Finding a crystal with a chosen shear modulus among crystals that contain magnesium

Search over 11 crystals that contain magnesium for a shear modulus of 93 GPa, within 1 GPa. One MACE-MPA-0 calculation per candidate, run in MACE 0.3.16. Earlier calculations give the formation energy of each candidate:

| candidate | structure | formation energy (eV/atom) |
|---|---|---|
| Mg2TaSb3O12 | Cmm2 | -2.198 |
| MgAlAu2 | P6_3/mmc | -0.491 |
| Mg2HgSeS2 | P3m1 | -0.964 |
| MgBi2O6 | Cmmm | -1.372 |
| MgZnCd2O4 | Cmc2_1 | -1.647 |
| Mg2Zn5O7 | R3m | -1.906 |
| MgZnRh4O8 | F-43m | -1.223 |
| Li4Mg3Hg | Im-3m | -0.146 |
| Mg2PbP2 | P-4m2 | -0.277 |
| Mg2ZnCdS4 | Cm | -1.067 |
| Mg2SnPBr3 | P4/mmm | -0.875 |

In earlier results for crystals that contain magnesium, formation energy and shear modulus mostly move in opposite directions: a higher formation energy goes with a lower shear modulus. The next candidate is chosen on that basis.

Run 1, MgAlAu2: 35 GPa.

Below target. Next is Mg2TaSb3O12, with a lower formation energy of -2.198 eV/atom: 93 GPa.

The result is close enough to 93 GPa, and the search ends with this crystal.